The aim is to find, among 11 crystals that contain nitrogen, one with a minimum direct gap of 3.6 eV (tolerance 0.1 eV). Each candidate is calculated in turn with optB88-vdW in VASP. These calculations use structures relaxed with PBEsol. The mean atomic mass is already known for all candidates:

| candidate | structure | mean atomic mass (u) |
|---|---|---|
| AlBN2 | Cm | 16 |
| GaAlN2 | P4/mmm | 31 |
| Sn3N4 | P6_3/m | 59 |
| Sc3AlN4 | R-3m | 27 |
| Zr3Si3N8 | P-6 | 34 |
| Sc5InN6 | C2/m | 35 |
| SiGe5N8 | I-4 | 36 |
| Sc3GaN4 | R-3m | 33 |
| InAlN2 | R3m | 42 |
| Ca3BN3 | P4/mmm | 25 |
| GeSn2N4 | P2_1/m | 52 |

The choice is guided by earlier results for crystals that contain nitrogen: where the mean atomic mass is higher, the minimum direct gap is mostly smaller. The first candidate is Zr3Si3N8, with a minimum direct gap of 2.2 eV. Too low. Next is AlBN2, with the lower mean atomic mass of 16 u, giving 3.6 eV. That matches 3.6 eV within tolerance, and this crystal is the one looked for, found after two runs.